Finding the share of As replaced by P that gives AlGaIn2As4 (P-42m) the band gap we want

We want the share of As replaced by P at which the band gap of AlGaIn2As4 (P-42m) reaches 0.81 eV, within 0.04 eV, and we find it with PBEsol+D3(BJ) calculations in GPAW 26.7.0. The runs are limited to 0, 25, 50, 75 and 100 %, and nothing in between.

The first run, at 0 %, gives 0.43 eV. Starting at an end of the range, we get a value that is too low. That leaves one direction to search in. 25 % comes next and gives 0.63 eV. A straight line through the last two runs hits the target at about 48 %. The nearest setting we can use is 50 %, and it gives 0.82 eV. At 50 % we get 0.82 eV, which meets the target of 0.81 eV, after three runs in all.